In this exercise, the elastic constant C13 of 9 crystals of space group P4/m is calculated one at a time with MACE-MPA-0 in MACE until one comes within 5 GPa of 72 GPa. From earlier calculations, the mean nearest-neighbour distance is already known for each candidate:

\begin{tabular}{lr}
\hline
candidate & mean nearest-neighbour distance (Å) \\
\hline
Co4Ni5Pd & 2.448 \\
LaNdB4C4 & 1.785 \\
Ti4NbRu5 & 2.661 \\
CaZrB4C4 & 1.735 \\
Co4PdPt5 & 2.605 \\
HfGe2SnO6 & 2.136 \\
Li2TaAsO6 & 1.977 \\
Fe5NiRh4 & 2.549 \\
Sr2NbSnO6 & 2.176 \\
\hline
\end{tabular}

In earlier results for crystals of space group P4/m, crystals with a larger mean nearest-neighbour distance mostly show a higher elastic constant C13. That is the rule used here to select candidates.

The first candidate is CaZrB4C4, with an elastic constant C13 of 39 GPa.

Since the result is too low, we pick a crystal with a larger mean nearest-neighbour distance, namely Li2TaAsO6 (1.977 Å), and get 59 GPa.

Taking a straight line through the last two points, the target falls at a mean nearest-neighbour distance of about 2.134 Å. Nearest among the rest is HfGe2SnO6 at 2.136 Å, giving 98 GPa.

No untried candidate has a mean nearest-neighbour distance between 1.977 Å and 2.136 Å, which is where the results so far and the search rule place the wanted crystal. With that, the search is over after three runs. The nearest value came from Li2TaAsO6: 59 GPa.